## A target density among crystals of space group P3m1

To find a density of 5.5 g/cm³ within 0.2 g/cm³ among 14 crystals of space group P3m1, the candidates are calculated one by one with PBEsol in SIESTA. The following table gives the known mean atomic mass of every candidate.

| candidate | mean atomic mass (u) |
|---|---|
| In2SbAs | 106.6 |
| In2Pd2Bi | 130.3 |
| Si4GeC3 | 27.6 |
| Si5Sn | 43.2 |
| Zn4TeS3 | 60.7 |
| AlGa4InN6 | 42.1 |
| Zn3Te2Se | 88.4 |
| AlGa3Sb4 | 90.4 |
| Cd2Hg6Se3S5 | 114.1 |
| TiAlCN | 25.2 |
| In2Ag2Bi | 130.9 |
| Al3GaSb2As2 | 68.0 |
| AlSb2AsP2 | 67.9 |
| HfTiC2 | 62.6 |

The choice of candidates is guided by earlier results for crystals of space group P3m1, in which a higher mean atomic mass mostly coincides with a higher density. For AlSb2AsP2, the first candidate, the calculation gives 4.0 g/cm³. Because the result is too low, AlGa3Sb4 is calculated next. Its mean atomic mass of 90.4 u is higher, and it yields 5.1 g/cm³. From a linear estimate, the target corresponds to a mean atomic mass of about 98.6 u. The search continues with In2SbAs, whose mean atomic mass of 106.6 u is nearest, and obtains 5.6 g/cm³. The crystal therefore meets the requirement, and no further candidate is examined.